Which of 13 point defects in crystals that contain mercury has a defect formation energy of 1.24 eV, within 0.09 eV? We calculate the defect formation energy one candidate at a time with PBEsol in the unnamed plane-wave code.

Earlier calculations give the maximum shift of a host atom of each candidate:

```
candidate     crystal structure                                                                        defect  max. shift of a host atom (Å)
Cd2Hg2TeSe3                  Pm                                                  Te vacancy, cell of 31 atoms                          0.881
Cu6Hg3As4S12                 R3                                    As vacancy (site 2 of 2), cell of 24 atoms                          0.237
Zn3Hg2SeS4                  R3m                    Se-on-S antisite (next to 1 Hg and 3 Zn), cell of 30 atoms                          0.118
Zn2CdHgS4                    Cm  Hg-on-Cd antisite, +1% biaxial strain in the (10-10) plane, cell of 32 atoms                          0.041
HgP4                     P2_1/c                                            P-on-Hg antisite, cell of 40 atoms                          0.669
LiHg3                  P6_3/mmc    H interstitial, +1.2% biaxial strain in the (0001) plane, cell of 25 atoms                          0.083
Cd4HgTe4Se                 Imm2                            Hg-on-Cd antisite (next to 4 Te), cell of 30 atoms                          0.018
ZnCdHg2Te4                  I-4                             Zn-on-Hg antisite (site 2 of 2), cell of 32 atoms                          0.145
AgHgAsS3                     Cc                                                  Ag vacancy, cell of 35 atoms                          0.572
CdHg4S5                   I-4m2                                             Cd interstitial, cell of 31 atoms                          1.890
Zn3CdHg3Te7                 R3m                             Zn-on-Hg antisite (site 2 of 3), cell of 42 atoms                          0.181
MgHgTeSe                    R3m                                                  Se vacancy, cell of 27 atoms                          1.533
Cd3Hg3Te4Se2                 Cm                          Te vacancy (next to 3 Cd and 1 Hg), cell of 23 atoms                          1.694
```

Earlier results for point defects in crystals that contain mercury show that those with a larger maximum shift of a host atom mostly have a higher defect formation energy. This guides the choice of candidates. The first result, for the Hg-on-Cd antisite in Cd4HgTe4Se, is 0.49 eV. Since the value is below the target, we turn to the Ag vacancy in AgHgAsS3, with a larger maximum shift of a host atom of 0.572 Å. It returns 0.96 eV. A linear estimate from the last two results gives a maximum shift of a host atom of about 0.902 Å. The closest remaining candidate is the Te vacancy in Cd2Hg2TeSe3, at 0.881 Å, which yields 1.25 eV. This is within the tolerance, so this crystal is the one sought.